For ZnGeP2 (P-4m2), the share of Ge replaced by Si required to bring the bulk modulus to 86.08 GPa, within 0.60 GPa, was established by a series of r2SCAN calculations with the unnamed plane-wave code. No runs are possible at settings other than 0, 33.3, 66.7 and 100 %.

At 66.7 %, a value of 91.12 GPa was obtained. As the result exceeded the target and one run does not indicate the direction, a second calculation was performed at 0 %, yielding 84.84 GPa. Since the target is bracketed by the runs at 0 % and 66.7 %, a run at 33.3 %, between the two, was performed, yielding 87.88 GPa. The target of 86.08 GPa falls between the results obtained with 0 % and 33.3 %, which are neighbouring settings, yet neither result lies within the tolerance. The nearer value, 84.84 GPa, corresponds to 0 %. An estimate of approximately 14 % is obtained by linear interpolation.